### Search over thickness of a film with (0001) faces for a given mean nearest-neighbour distance of SiO2 (P3_221)

The question addressed here is at which thickness of a film with (0001) faces the mean nearest-neighbour distance of SiO2 (P3_221) comes to 1.603 Å, allowing a deviation of 0.001 Å. Calculations with MACE-MPA-0, run in MACE 0.3.16, are used to answer it. Runs can be carried out at 5.4, 7.3, 9.1 and 10.9 Å and at no other settings.

The search begins at 9.1 Å, where the result is 1.599 Å.

Being too low, this first value calls for a second run to find the direction. At 10.9 Å the result is 1.604 Å.

This meets the target of 1.603 Å within the tolerance, and the search stopped after two runs in total.